To identify, among 14 crystals of space group Cm, a crystal with a bulk modulus of 78.96 GPa to within 4.00 GPa, PBEsol calculations in the unnamed code are carried out for one candidate after another.

From earlier work, the volume per atom is available for each of the candidates, and is collected in the following table.

```
candidate    volume per atom (Å³)
HgCdTe2                    34.349
ZnCd3HgTe5                 32.864
AlGa3SbAs2P                23.417
Ti3SeS2                    15.038
Al2In4Sb3P3                27.832
Al2GaAsP2                  21.121
Na4Mg4Sb3P                 29.712
LuY2ScO6                   13.860
AlIn5Sb4As2                31.372
B3SbAsP                    14.100
Ga3SbAsP                   23.520
Zr4Si3Ge5                  17.199
Al6SbAsP4                  22.094
Ti4Al3Si5                  14.567
```

Earlier results for crystals of space group Cm show that those with a larger volume per atom mostly have a lower bulk modulus, and this guides the choice of candidate.

1. Starting with Zr4Si3Ge5, one obtains a bulk modulus of 125.38 GPa.
2. As the result exceeds the target, the next candidate should have a larger volume per atom. Ga3SbAsP, with 23.520 Å³, yields 66.70 GPa.
3. Joining the last two results by a straight line suggests a volume per atom near 22.199 Å³. Among those left, Al6SbAsP4 (22.094 Å³) is the nearest and gives 77.36 GPa.

As the value lies within the tolerance of the target, this crystal is the one sought, found after three runs.